## Setting the transverse strain of LaAlO3 (I4/mcm) by adjusting the strain along [001] under uniaxial stress

This page records a search for the strain along [001] under uniaxial stress at which the transverse strain of LaAlO3 (I4/mcm) comes to 0.42 %, with a tolerance of 0.09 %. All runs use PBE in VASP. Only the settings -3, -1.5, +1.5 and +3 % are available for runs.

At +1.5 %, the first value obtained is −0.42 %. The current value is too low. It is known that a crystal that is stretched in one direction usually shrinks across it, so −3 % is the sensible next step. The run at −3 % gives 0.90 %. From a straight line through the last two runs, the target should lie near −1.4 %. A run at −1.5 %, the nearest setting on offer, gives 0.44 %. That is close enough to the target of 0.42 %, and the search stops after three runs.

The runs mentioned on this page are tabulated below in the sequence they were done.

```
strain (%)  transverse strain (%)
1.5                         −0.42
−3                           0.90
−1.5                         0.44
```